Our question concerns WSe2 (P6_3/mmc): what biaxial strain in the (0001) plane brings its volume per atom to 20.32 Å³, give or take 0.07 Å³? To find out, we run PBE+D3(BJ) calculations in GPAW 26.7.0. You are limited to the settings 0, +1.5, +3 and +4.5 %, and no runs can be made at values in between.

The first calculation, at 0 %, yields 19.80 Å³.

Our current result is too low, and we know that stretching a crystal usually gives it more volume. This tells us which side of the range to search, and the next run, with +1.5 %, gives 20.29 Å³. That is close enough to the target of 20.32 Å³, and the search stops after two runs.